The aim is to find the biaxial strain in the (0001) plane at which the in-plane stress of ZrHfNbN3 (P-3m1) reaches -7.35 GPa, within 1.00 GPa. Calculations with PBEsol in VASP are used to answer this. At settings other than -3, -1.5, +1.5 and +3 %, no runs could be done.

We start at -3 %, which gives -14.70 GPa. Up to this point the value was too low. It is known that more stretching needs more tensile stress, so the search moved to -1.5 % and obtained -7.03 GPa. The difference from the target is within the tolerance, and the search was complete after two runs.